# Which biaxial strain in the (010) plane brings Zr2TiPdSi4 (Pm) to the wanted strain normal to the plane

The question was at which biaxial strain in the (010) plane the strain normal to the plane of Zr2TiPdSi4 (Pm) reaches 2.0 %, within 0.2 %. I answered it with r2SCAN calculations in VASP 6.6.1. Runs are possible at -2.4, -1.2, +1.2 and +2.4 % and at no setting in between.

The run at +1.2 % came first, with −1.0 %. With the current value too low, and given that a crystal that is stretched in a plane usually gets thinner across it, the sensible next step was −2.4 %. It produced 1.9 %. Since that falls inside the tolerance, no further runs were needed. In total it took two runs.